## Finding the pressure that gives Al2B2SbN3 (P3m1) a chosen lattice parameter c

For Al2B2SbN3 (P3m1), the task is to locate the pressure that gives a lattice parameter c of 10.32 Å, with a tolerance of 0.01 Å. The runs are done with PBEsol in VASP 6.6.1. We cannot choose the setting freely, because runs are possible only at 0, 5, 10, 15 and 20 GPa.

A first calculation at 0 GPa yields 10.52 Å. As pressure usually shortens the lattice parameters, and the present value is too high, the search moves towards 10 GPa. With this setting we obtain 10.41 Å.

The linear estimate from the last two runs is about 18.2 GPa. The nearest available setting is 20 GPa, and there the value is 10.33 Å. This result is close enough to the target of 10.32 Å, and the search stops after three runs.

All of the runs discussed so far are collected in the following table in the order they were carried out.

```
pressure (GPa)  c (Å)
0               10.52
10              10.41
20              10.33
```